**Locating the share of Sb replaced by As that yields a desired formation energy for Ga2In4Sb3P3 (Cm)**

The aim is a formation energy of -0.1714 eV/atom (tolerance 0.0070 eV/atom) for Ga2In4Sb3P3 (Cm), to be reached by varying the share of Sb replaced by As. Calculations use PBEsol in Quantum ESPRESSO 7.5. Runs can be carried out only at 0, 33.3, 66.7 and 100 %, with no intermediate settings.

The search begins at 33.3 %, with a result of -0.1514 eV/atom. The value is too high. To learn which way to move, a second run at 66.7 % is made, giving -0.1851 eV/atom. The search ends without a matching setting. Adjacent settings 33.3 % and 66.7 % bracket the target of -0.1714 eV/atom, yet both miss the tolerance. The nearer result belongs to 66.7 % (-0.1851 eV/atom), and interpolation gives an estimate of about 53 %.